Finding the strain along [11-20] under uniaxial stress that gives KNbO3 (R3m) the wanted band gap

Here we search for the strain along [11-20] under uniaxial stress that gives KNbO3 (R3m) a band gap of 2.09 eV, within 0.03 eV. Each run is a calculation with PBE in FLEUR MaX-R8.1. Only the settings -2.4, -1.6, -0.8 and 0 % can be used for the runs, so we have to pick from this list.

The calculation at 0 % comes first and gives 2.46 eV. Here is what we know so far: the first run used the end of the range, and its value is too high. The remaining settings all lie on one side of it. Trying −1.6 % next, we get 2.08 eV. With 2.08 eV at −1.6 %, we have reached the target of 2.09 eV, after two runs. For exactly 2.09 eV, interpolation between the runs gives a setting of about −1.558 %.